We want the pressure at which Ba2NbBiO6 (P4/mmm) has a density of 7.49 g/cm³, within 0.02 g/cm³. The calculations for this are done with r2SCAN+D3(BJ)-ATM in the unnamed code. The available settings are 0, 2.5, 5, 7.5 and 10 GPa, and runs can only be done at these values.

Our first run is at 0 GPa. It gives 7.12 g/cm³. The value so far is too low. Since pressure raises the density, the next run uses 2.5 GPa, and it gives 7.25 g/cm³. The linear estimate from the last two runs is about 7.1 GPa. The closest setting we can use is 7.5 GPa, which gives 7.50 g/cm³. Good, that lies within the tolerance of the target value. The search ends here.